At which pressure does the volume per atom of GaP (wurtzite) come to 20.04 Å³, within 0.02 Å³? Calculations with r2SCAN, run in the unnamed code, are used to answer this. Only the settings 0, 0.5, 1, 1.5 and 2 GPa can be used for runs.

At 2 GPa, the first result is 19.82 Å³. So far the result is too low. It is known that pressure lowers the volume per atom. The next setting was therefore 1 GPa, which gave 20.03 Å³. With this, the target of 20.04 Å³ is matched within the tolerance. The search ends here.